### Matching a required electron affinity within films with (100) faces

The search covers 11 films with (100) faces, and ends when a candidate with an electron affinity of 3.957 eV, within 0.200 eV, is found. Each PBE calculation is done in SIESTA. The geometries come from an earlier relaxation with PBEsol. Earlier calculations give the following band gap for the candidates:

| candidate | crystal structure | film | band gap (eV) |
|---|---|---|---|
| MgHg2Te2S(100) | Imm2 | 4.5 Å | 1.444 |
| GaIn4P5(100) | Imm2 | 4.1 Å | 1.818 |
| Cs5Br4Cl(100) | I4/m | 11.3 Å | 4.492 |
| NaMgF3(100) | Pnma | 11.0 Å | 5.974 |
| TiCdCu2S4(100) | I-42m | 8.2 Å | 0.561 |
| SiGeSn(100) | C2/m | 12.4 Å, H-capped | 0.389 |
| YSc2InN4(100) | I-4m2 | 11.6 Å | 1.016 |
| WO3(100) | P4/ncc | 10.5 Å | 1.403 |
| Zn5Te2S3(100) | C2 | 8.9 Å | 1.407 |
| Sr2HfTiO6(100) | I4/m | 8.4 Å | 3.003 |
| SrHfO3(100) | I4/mcm | 5.7 Å | 3.975 |

Earlier results for films with (100) faces show that those with a larger band gap mostly have a smaller electron affinity, which guides the choice of candidate. The search starts with NaMgF3(100), which gives 1.873 eV. The result falls short of the target, so a crystal with a smaller band gap is needed. SrHfO3(100), with 3.975 eV, gives 0.890 eV. Contrary to the rule of thumb, SrHfO3(100) takes the value further from the target. Evidently the band gap is not the only factor. As the result is too low, the search moves to a smaller band gap, choosing YSc2InN4(100) (1.016 eV). This gives 2.433 eV. The value is below the target. The next candidate has a smaller band gap: SiGeSn(100), at 0.389 eV, which gives 3.850 eV. This is the crystal that matches 3.957 eV, so the search finishes here.